Among 9 crystals of three elements, the aim was to find one with a formation energy of −0.8510 eV/atom, within 0.0500 eV/atom. Each candidate was calculated separately with SevenNet-0+D3(BJ) in SevenNet.

For all candidates, the mean atomic mass was already available, as shown in the table.

| candidate | structure | mean atomic mass (u) |
|---|---|---|
| Sc5GaN6 | C2/m | 31.5 |
| Sn3CO8 | C2 | 41.3 |
| MgSnN2 | P3m1 | 42.8 |
| W4Te3S5 | P3m1 | 106.5 |
| Mg2PBr | R3m | 39.9 |
| GaAlAs2 | R3m | 61.6 |
| Hf3Se2S4 | Cm | 91.3 |
| Ga3InTe4 | P3m1 | 104.3 |
| Sb4Se3S3 | Pmn2_1 | 82.0 |

The choice was guided by earlier results for crystals of three elements, in which a higher mean atomic mass was mostly found together with a higher formation energy.

I started with Ga3InTe4, which gave −0.2961 eV/atom.

This was too high, so a crystal with a lower mean atomic mass was chosen next: Sb4Se3S3, whose mean atomic mass was 82.0 u. It gave −0.3374 eV/atom.

Because the result was too high, the search turned to a lower mean atomic mass. GaAlAs2, with a mean atomic mass of 61.6 u, gave −0.3787 eV/atom.

Since the result was above the target, I moved to a lower mean atomic mass and took Mg2PBr (39.9 u). This gave −0.8406 eV/atom.

The result was within the tolerance, so this crystal was the one looked for.